At which biaxial strain in the (001) plane would the band gap of CdSiP2 (I-42d) come to 2.093 eV, within 0.010 eV? This was determined by HSE06 calculations in the unnamed code. The workflow allowed runs at -1.5, -0.75, 0, +0.75 and +1.5 % and at no other settings.

Starting at 0 %, the calculated value was 2.015 eV. The result was too low. With only one point, the direction was unknown, so +1.5 % was tried next, and it gave 1.877 eV.

Following a straight line through the last two points, the target was expected at about -0.85 %. The next run, at -0.75 %, gave 2.091 eV. This was within the tolerance of the target, and the search ended after three runs.